## Search for a target electron affinity among films with (11-20) faces

We sought the crystal among 14 films with (11-20) faces whose electron affinity is 3.525 eV, within 0.050 eV. The electron affinity was calculated for one candidate at a time with PBEsol in VASP 6.6.1. The band gap of each candidate is known from earlier calculations and is listed below.

```
candidate          crystal structure    film  band gap (eV)
GaAlAs2(11-20)                  P3m1  12.0 Å           1.10
Al4GaSb3P2(11-20)                R3m   8.3 Å           0.74
YZnPO(11-20)                    R-3m   7.7 Å           1.41
MgZnCdO3(11-20)                 P3m1   9.3 Å           0.68
Cd2PI(11-20)                    P3m1  10.9 Å           0.98
NbSi3C4(11-20)                   R3m   6.3 Å           0.24
AlGa4P5(11-20)                   R3m   3.8 Å           1.83
AlCdAsSe(11-20)                  R3m   4.1 Å           2.25
Mg2Zn3S5(11-20)                  R3m   7.7 Å           2.80
Ga3In2As4P(11-20)                R3m   8.2 Å           1.03
ScAl2P3(11-20)                 P-6m2   3.6 Å           0.50
GaInSb2(11-20)                  P3m1   4.4 Å           1.26
Mg3Hg2SeS4(11-20)                R3m   6.2 Å           1.72
ZnS(11-20)                    P6_3mc   3.8 Å           3.04
```

Among films with (11-20) faces, a larger band gap mostly goes with a smaller electron affinity, according to earlier results. We use this to guide the search.

1. For the first candidate, AlGa4P5(11-20), the electron affinity came out as 3.836 eV.
2. Since the value was above the target, we chose a crystal with a larger band gap. The choice was AlCdAsSe(11-20), at 2.25 eV, which gave 3.560 eV.

It is therefore the crystal that was looked for. The search required two runs.